Among 11 crystals of four elements, we seek one whose maximum atomic spin moment equals 2.62 μB within 0.10 μB, evaluating the candidates one after another with PW91 in VASP. All structures had previously been relaxed with PBEsol, a different method from the one used for the properties. The candidates and their densities of states near the Fermi level, known from earlier calculations, are listed below.

| candidate | structure | DOS within 0.2 eV of the Fermi level (states/eV per atom) |
|---|---|---|
| K4CrCuS4 | I222 | 0.50 |
| CaCoNiP2 | I-4m2 | 0.73 |
| CaCoAgAs2 | I-4m2 | 0.75 |
| HfCoNiSi2 | I-4m2 | 0.74 |
| BaSrRu2O6 | Imm2 | 0.53 |
| KMnCu3S4 | P-43m | 0.61 |
| KLaRu2O6 | P4/mmm | 0.70 |
| CrRhS2O2 | Cmmm | 0.51 |
| Ba2RuPbO6 | P4/mmm | 0.23 |
| MnAl2ReSn2 | P-4m2 | 0.36 |
| Mn6ZnSnC2 | P4/mmm | 0.82 |

Previous results for crystals of four elements suggest that their maximum atomic spin moment mostly falls as the density of states near the Fermi level rises, being smaller where the density of states near the Fermi level is higher. This relation guided which candidates were tried. The first calculation, for CaCoAgAs2, yields 0.76 μB. The result is below the target, so MnAl2ReSn2, with a lower density of states near the Fermi level of 0.36 states/eV per atom, is calculated next and gives 2.56 μB. The search thus ends with this crystal as the one that was sought.